In this exercise, the strain along [010] under uniaxial stress is varied until the minimum direct gap of MgHf2O5 (Cmcm) lies within 0.01 eV of 5.02 eV. The minimum direct gap is calculated with PBEsol in VASP. You may choose from -2.4, -1.6, -0.8 and 0 %, and no other settings are possible.

At 0 %, the first run gives 4.84 eV. Since the starting setting was an extreme one and its result came out too low, the search can only move in one direction. Trying -0.8 % gives 4.91 eV. Next, a linear estimate from the last two runs gives about -2.06 %, so the run is made at -2.4 %. It gives 5.02 eV. Since this is within the tolerance, no further runs are needed. In total the search took three runs.